Our target is a surface energy of 0.844 J/m², within 0.050 J/m², among 12 films that contain palladium. The surface energy is calculated one crystal at a time with PBE in VASP.

Earlier calculations give us the mean nearest-neighbour distance of every candidate, listed below.

```
candidate      crystal structure    film  mean nearest-neighbour distance (Å)
PdTe2(001)                  Pa-3  13.3 Å                                2.738
PdPtSi2(001)              P2_1/m   6.1 Å                                2.437
BaPd2As2(100)             I4/mmm   9.0 Å                                2.661
YPd2Sb2(100)              P4/nmm   6.7 Å                                2.715
NiPd(001)                   Pmmn  16.2 Å                                2.540
PdSe2(110)                  Pa-3   8.8 Å                                2.451
PdPt3(111)            Cu3Au type   4.6 Å                                2.765
Co4Pd(010)                  Immm   5.3 Å                                2.433
MnCo2Pd(110)                P4mm   7.8 Å                                2.449
LiPd2Sn(110)             Heusler   9.0 Å                                2.671
PdSb(10-10)            NiAs type  10.7 Å                                2.720
Mg4ZnPd(100)                C2/m   5.1 Å                                2.793
```

For films that contain palladium, earlier results suggest a simple rule: a larger mean nearest-neighbour distance mostly means a lower surface energy. We follow it here.

We begin with PdSb(10-10), which gives 0.669 J/m².

The value is too low. Going to a smaller mean nearest-neighbour distance, the next candidate is LiPd2Sn(110) at 2.671 Å, giving 0.842 J/m².

Close enough to 0.844 J/m². This crystal is the one we were after.